# Net spin moment per atom of VSi2 (P6_422) as a function of thickness of a film with (0001) faces

The question considered here is at which thickness of a film with (0001) faces the net spin moment per atom of VSi2 (P6_422) reaches 0.23 μB, to within 0.01 μB. It is answered by calculations with BLYP in SIESTA. Structural relaxation preceded these calculations and was carried out with PBEsol. Only the settings 6.3, 8.4, 10.5 and 12.6 Å are accessible to calculation.

The initial run is made at 6.3 Å. It gives 0.30 μB.
The next run uses 8.4 Å and gives 0.23 μB. It was chosen because the first run, at a setting at one end of the range, had given a value that was too high, which left only settings on one side.
This value lies within the tolerance, so no further runs are needed.